The search covers 10 crystals that contain tungsten, with the aim of finding an effective hole mass of 0.86 mₑ (tolerance 0.01 mₑ). Candidates were calculated one after another with r2SCAN+D3(BJ) in GPAW 26.7.0.

The table below lists the minimum direct gap of each candidate as known from earlier calculations.

```
candidate  structure  minimum direct gap (eV)
WSeS            P3m1                      1.2
WMo2Se6           Cm                      1.6
WMoS4           Pmmn                      1.7
WMoSe3S           Cm                      1.5
WMo3S8          Pmm2                      1.6
W4Te3Se5          Cm                      1.2
WS2         P6_3/mmc                      1.9
W4TeSe4S3         Cm                      1.3
W4Se7S            Cm                      1.6
WMoTe4            Cm                      1.1
```

The choice of candidates relied on earlier results for crystals that contain tungsten, in which the effective hole mass is mostly smaller where the minimum direct gap is larger. For WS2, the first candidate, the calculated effective hole mass is 0.64 mₑ. This is below the target, so a crystal with a smaller minimum direct gap was chosen next: WMo2Se6, whose minimum direct gap is 1.6 eV. It gives 0.86 mₑ. With this result within the tolerance, the search is complete. It required two runs.